# Crystals of space group Cm screened for a target minimum direct gap

Among 13 crystals of space group Cm, the task is to find one with a minimum direct gap of 0.87 eV, within 0.10 eV. The minimum direct gap is calculated with PBE in Quantum ESPRESSO 7.5, one candidate at a time.

For each candidate, the volume per atom has been calculated before. These values are collected in the table below.

<table>
<tr><th>candidate</th><th>volume per atom (Å³)</th></tr>
<tr><td>ScAl3N4</td><td>11.6</td></tr>
<tr><td>HfIn2GeO7</td><td>14.5</td></tr>
<tr><td>Li2CuTeS3I</td><td>24.2</td></tr>
<tr><td>Si10GeSn</td><td>21.8</td></tr>
<tr><td>Zr2HfTiO8</td><td>13.7</td></tr>
<tr><td>Sc3AlGa2N6</td><td>12.7</td></tr>
<tr><td>Cd4Te3Se</td><td>34.7</td></tr>
<tr><td>ScGa2InO6</td><td>12.4</td></tr>
<tr><td>ZrSiN2O</td><td>14.6</td></tr>
<tr><td>GaInAsP</td><td>25.0</td></tr>
<tr><td>GaIn3P4</td><td>24.9</td></tr>
<tr><td>GeSn3O8</td><td>13.6</td></tr>
<tr><td>Y2GaBN4</td><td>16.4</td></tr>
</table>

The selection is guided by a trend seen in earlier results for crystals of space group Cm: a larger volume per atom mostly comes with a smaller minimum direct gap.

1. First, ScAl3N4 is calculated, giving 3.69 eV.
2. Since the value is too high, the next choice is GaInAsP, with a larger volume per atom of 25.0 Å³. The result is 0.17 eV.
3. From the last two results, a straight line reaches the target at a volume per atom of roughly 22.3 Å³. The remaining candidate closest to this is Si10GeSn, at 21.8 Å³, and it gives 0.85 eV.

This is the crystal the search was looking for.